At which biaxial strain in the (001) plane does the strain normal to the plane of BaSr3Pb4 (Cm) reach 0.239 %, within 0.060 %? We answer this with calculations using PBE in SIESTA 5.4.2. Only the following settings can be used in a run: -1, -0.5, +0.5 and +1 %.

Starting at +1 %, the calculation gives -0.558 %. The next run uses +0.5 % and gives -0.276 %. This choice follows from two facts: the value so far is too low, and a crystal that is stretched in a plane usually gets thinner across it. A straight line through the last two runs reaches the target at about -0.41 %. The nearest available setting is -0.5 %, and it gives 0.272 %. No further runs are needed, because this value is within the tolerance. In total, the search took three runs.